**Locating the biaxial strain in the (10-10) plane that yields a desired density for K4TaAlCl12 (R-3m)**

For K4TaAlCl12 (R-3m), we vary the biaxial strain in the (10-10) plane until the density matches 2.70 g/cm³ to within 0.01 g/cm³, calculated with PBEsol in GPAW 26.7.0. Calculations are available only at 0, +0.8, +1.6 and +2.4 %.

At 0 %, the initial calculation yields 2.76 g/cm³. The value obtained so far is too high. It is known that stretching a crystal usually lowers its density, so the search moves to +0.8 % and obtains 2.73 g/cm³. From a straight line through the last two runs, the target lies near +1.60 %. Running at the nearest setting, +1.6 %, yields 2.70 g/cm³. This value falls inside the tolerance, which concludes the search.